### Finding the thickness of a film with (10-10) faces that gives CdS (wurtzite) a target mean nearest-neighbour distance

We want the mean nearest-neighbour distance of CdS (wurtzite) to come to 2.478 Å, give or take 0.002 Å, and we look for the thickness of a film with (10-10) faces that does this. Each run is a PBEsol calculation in GPAW 26.7.0. The available settings are 3.6, 7.2, 10.7 and 14.3 Å, and no others can be used for a run.

At 10.7 Å, the starting point, the result is 2.465 Å. We are below the target and need a second point to find the direction. At 3.6 Å the result is 2.436 Å. That step took us the wrong way. At 14.3 Å, on the opposite side, the result is 2.478 Å. With this, we are within the tolerance of the target, and no further runs are needed.